Search over isotropic strain for CdSe (wurtzite). Goal: band gap = 0.53 eV within 0.01 eV. Runs: LDA, the unnamed code. Runs are available only at -3, -2.4, -1.8, -1.2, -0.6 and 0 %.

Run 1, at 0 %: 0.46 eV.

Result of the first run is below the target. That run already sat at the limit of the range, so the search can only move one way. -1.2 % gives 0.54 eV.

This is within the tolerance around the target of 0.53 eV, so the search ends here after two runs.